Using PBE in SIESTA 5.4.2, the band gap is calculated candidate by candidate until one of the 15 crystals that contain zinc comes within 0.100 eV of 1.107 eV. The table below lists the formation energy of each candidate, taken from earlier calculations.

| candidate | formation energy (eV/atom) |
|---|---|
| HfZnO3 (C2/m) | -2.672 |
| MnZn (CsCl type) | 0.001 |
| ZnCd3O4 (C2/m) | -1.279 |
| ZnGa2Ir2 (I4/mmm) | -0.058 |
| ZnPbTeSe (P3m1) | -0.354 |
| Zn3HgSe4 (P3m1) | -0.559 |
| Zn4CdSe5 (I-4m2) | -0.636 |
| Mg5Zn3TeSeS6 (Cm) | -1.098 |
| ZnInAg6 (P4/mmm) | -0.042 |
| Zn3GeTeSe2S (Pm) | -0.452 |
| K2ZnO2 (Immm) | -1.259 |
| SrZnPdSn2 (I-4m2) | -0.502 |
| ZnInNiAs (P3m1) | -0.071 |
| ZnAg2 (I4/mmm) | -0.048 |
| Zn2SiGeN4 (Pc) | -0.582 |

Guided by earlier results for crystals that contain zinc, the search assumes that a higher formation energy mostly means a smaller band gap.

For ZnPbTeSe, the first candidate, the result is 0.588 eV. Too low. The search turns to Zn4CdSe5, whose formation energy of -0.636 eV/atom is lower, and finds 1.129 eV. For Zn4CdSe5, the result of 1.129 eV meets the target. In total, two runs were needed.